## Controlling the minimum direct gap of AlAs (wurtzite) through the biaxial strain in the (10-10) plane

The question addressed here was at which biaxial strain in the (10-10) plane the minimum direct gap of AlAs (wurtzite) would equal 1.460 eV to within 0.020 eV. It was answered with AM05 calculations in SIESTA 5.4.2. The grid of settings comprised -3, -2, -1 and 0 % only.

The search began at 0 %, where the value was 1.800 eV.

A value that was too high came from the first run, which used an extreme setting. The remaining settings all lay on one side, so -2 % was taken next, with a result of 1.608 eV.

A linear estimate from the last two runs placed the target near -3.5 %, so the next run was made at -3 %, the closest available setting. It gave 1.471 eV.

This was within the tolerance, and the search ended.

For reference, the runs were collected in the table below, arranged in the sequence in which they were made.

| strain (%) | minimum direct gap (eV) |
|---|---|
| 0 | 1.800 |
| -2 | 1.608 |
| -3 | 1.471 |